Calculations with LDA in VASP are used to find which of 11 films with (001) faces has an electron affinity of 4.36 eV, within 0.10 eV. They are made for one candidate at a time. The crystal structures had been relaxed beforehand with another method, r2SCAN.

For each candidate, the band gap is already known from previous calculations, and the table below gathers them.

```
candidate	crystal structure	film	band gap (eV)
Pb3Se2S(001)	Immm	12.8 Å	0.851
SiGe(001)	C2/c	9.6 Å, H-capped	0.455
HfO2(001)	P2_1/c	10.5 Å	4.063
RbCl(001)	rock salt	13.4 Å	4.519
Sc2AlN3(001)	I4/mmm	6.5 Å	0.617
NaBrO3(001)	P2_13	13.3 Å	4.431
CsI3(001)	Pnma	15.1 Å	1.869
TaInO4(001)	P2/c	10.4 Å	2.687
AuO(001)	C2/c	5.1 Å	0.172
BiPO4(001)	Cmcm	14.4 Å	3.728
GeO2(001)	P4_12_12	7.2 Å	2.171
```

Earlier results for films with (001) faces show that those with a larger band gap mostly have a smaller electron affinity. This guides the choice of the next candidate. The first candidate is NaBrO3(001), whose electron affinity comes out as 2.65 eV. This is too low, so the next candidate should have a smaller band gap: TaInO4(001), with a band gap of 2.687 eV. It gives 4.38 eV. This crystal is therefore the one we were looking for.